**Zr2HfTaSi4 (Pmmm): lattice parameter b against pressure**

Runs in VASP 6.6.1 with PBEsol are used to find the pressure at which the lattice parameter b of Zr2HfTaSi4 (Pmmm) comes to 4.59 Å, to within 0.01 Å. Runs are possible only at 0, 1.5, 3 and 4.5 GPa.

At 0 GPa, the first calculation gives 4.69 Å. 1.5 GPa is tried next because the value so far is too high and pressure usually shortens the lattice parameters. The result is 4.65 Å. The last step went the right way but not far enough. Next is 4.5 GPa, which gives 4.59 Å. That is within the tolerance, so the search ends here.

All runs described above, in the order they were made:

| pressure (GPa) | b (Å) |
|---|---|
| 0 | 4.69 |
| 1.5 | 4.65 |
| 4.5 | 4.59 |